At which pressure does the density of SiSn (I-4m2) come to 6.02 g/cm³, within 0.02 g/cm³? Calculations with PET-OMat-S in UPET 0.3.1 are used to answer this. Only the following settings can be computed: 0, 1.5, 3 and 6 GPa.

A first run at 3 GPa yields 5.79 g/cm³. The value so far is too low. Since pressure raises the density, the next setting is 6 GPa, which gives 6.01 g/cm³. With 6.01 g/cm³ at 6 GPa, the target is reached. In total, two runs were needed.